## Search among crystals that contain strontium for a target band gap

Aim of this series: pick out, from 8 crystals that contain strontium, a crystal with a band gap of 5.69 eV within 0.10 eV, calculating one candidate at a time with G0W0@HSE06 in VASP. The calculations started from structures already relaxed with r2SCAN. Before the runs, the mean atomic mass of all candidates was available, as follows.

| candidate | structure | mean atomic mass (u) |
|---|---|---|
| SrZrN2 | R-3m | 51.7 |
| SrHfO3 | I4/mcm | 62.8 |
| SrO2 | Cmcm | 39.9 |
| SrTiO3 | I4/mcm | 36.7 |
| Sr2HfTiO6 | I4/m | 49.8 |
| SrO | rock salt | 51.8 |
| SrWO4 | I4_1/a | 55.9 |
| SrTiO3 | R3c | 36.7 |

Earlier results for crystals that contain strontium showed that those with a higher mean atomic mass mostly had a larger band gap. This guided the choice of candidates.

Started with Sr2HfTiO6, which gave 4.86 eV.

The last result was below the target. Next was SrWO4, chosen for its higher mean atomic mass of 55.9 u, and it gave 7.12 eV.

The last two results, joined by a straight line, placed the target near a mean atomic mass of 52.0 u. The nearest candidate left, SrO at 51.8 u, was run next and gave 5.64 eV.

That matched the target of 5.69 eV within the tolerance, and the search among crystals stopped here.